To find the biaxial strain in the (001) plane for which the minimum direct gap of Ca2ZnO3 (Immm) equals 4.2 eV within 0.1 eV, we run a series of HSE06@PBE calculations in GPAW. The structures used here come from a prior relaxation with PBE. We can run calculations at 0, +1.2, +2.4 and +3.6 %, and at no other settings.

The first run, at +3.6 %, gives 3.8 eV.

Next came +1.2 %, which gave 4.2 eV. It was chosen because the first run, made at the outermost setting, had produced a value that was too low, leaving only the settings on one side.

With the result inside the tolerance around the target of 4.2 eV, the search is complete.